Among 10 crystals of space group P3m1 that contain hydrogen, find one with an elastic constant C11 of 155 GPa (tolerance 2 GPa). Calculations: PBEsol in Quantum ESPRESSO 7.5, one candidate per run. Here are the candidates with their formation energy, taken from earlier calculations:

```
candidate  formation energy (eV/atom)
BaGaGeH                         -0.56
BaAlGeH                         -0.57
SrGaSnH                         -0.52
SrAlGeH                         -0.55
SrGaSiH                         -0.47
CaGaGeH                         -0.49
BaGaSnH                         -0.57
BaAlSiH                         -0.48
CaGaSiH                         -0.43
CaAlSiH                         -0.43
```

The choice uses a trend from earlier results for crystals of space group P3m1 that contain hydrogen: where the formation energy is higher, the elastic constant C11 is mostly higher too. The first candidate is BaAlSiH, with an elastic constant C11 of 136 GPa. Too low. A higher formation energy should help, so the next candidate is CaGaSiH, with a formation energy of -0.43 eV/atom. It gives 164 GPa. Too high. A lower formation energy should help, so SrGaSiH (-0.47 eV/atom) comes next and yields 155 GPa. This crystal fits, so the search stops.